To find the share of Ga replaced by Al giving Ga4Sb3P (Amm2) a density of 5.307 g/cm³ (tolerance 0.070 g/cm³), a series of PET-OMAD-S calculations was carried out in UPET. Results can only be obtained for 0, 25, 50, 75 and 100 %.

The initial calculation, at 75 %, returns 4.255 g/cm³.

The result falls short of the target, and a second point is needed to see which way to go. At 100 % the value is 3.919 g/cm³.

The last step went the wrong way, so the next run is at 50 %, on the other side. It gives 4.622 g/cm³.

A linear estimate from the last two runs puts the target at roughly 1 %. The closest setting available is 0 %, and it gives 5.344 g/cm³.

As this is within the tolerance around the target, the search ends.

The runs discussed, in the order in which they were done:

```
share replaced (%)  density (g/cm³)
75                            4.255
100                           3.919
50                            4.622
0                             5.344
```